Screening crystals of space group P2/m that contain sulfur for a target maximum zone-centre phonon frequency without LO shift

Among 8 crystals of space group P2/m that contain sulfur, we look for a maximum zone-centre phonon frequency without LO shift of 360.8 cm⁻¹. Anything within 7.0 cm⁻¹ will do. The maximum zone-centre phonon frequency without LO shift comes from r2SCAN+D3(BJ) calculations in the unnamed plane-wave code, done for one candidate after another.

The table below lists the mean nearest-neighbour distance for each candidate. These values come from earlier calculations.

| candidate | mean nearest-neighbour distance (Å) |
|---|---|
| SiSeS | 2.36 |
| Bi4Te4SeS | 3.03 |
| ZrSnS4 | 2.55 |
| SnSeS | 2.62 |
| As4Te4SeS | 2.77 |
| GeSeS | 2.46 |
| Sb4Te4SeS | 2.95 |
| ZrSeS | 2.61 |

We can use a trend seen in crystals of space group P2/m that contain sulfur. Those with a larger mean nearest-neighbour distance mostly have a lower maximum zone-centre phonon frequency without LO shift.

Our first calculation is for Bi4Te4SeS. It gives 184.4 cm⁻¹. Since the value is too low, a crystal with a smaller mean nearest-neighbour distance is chosen next. This is SnSeS, with 2.62 Å, and it gives 316.3 cm⁻¹. Draw a straight line through the last two results. It puts the target at a mean nearest-neighbour distance of about 2.48 Å. Of the candidates left, GeSeS comes nearest, at 2.46 Å. It gives 359.6 cm⁻¹. This crystal meets the target, 360.8 cm⁻¹, and we stop after three runs.